## A search among crystals of space group C2 for a chosen formation energy

MACE-MPA-0 calculations in MACE, done one candidate at a time, are used to find which of 9 crystals of space group C2 has a formation energy within 0.1000 eV/atom of -0.4023 eV/atom. The following table collects the volume per atom of the candidates, as obtained in earlier calculations.

```
candidate     volume per atom (Å³)
Mo3SiGe5                      15.1
MgZn4CdO6                     13.0
Ta3Si5Ge                      14.7
MgCu2GeSe2S2                  21.5
Ga2Ag2TeSe3                   27.2
CuAuSn6Bi2                    26.6
MgZn3Si4O12                   11.6
Zr6SiGeO16                    11.3
Ti2SnO6                       19.9
```

The choice is guided by earlier results for crystals of space group C2, in which a larger volume per atom mostly goes with a higher formation energy. Mo3SiGe5 is the first candidate. Its result is -0.1674 eV/atom. The result lies above the target, so we pick Ta3Si5Ge, whose volume per atom of 14.7 Å³ is smaller. Its result is -0.4291 eV/atom. This crystal meets the target within the tolerance, and no further candidates need to be checked.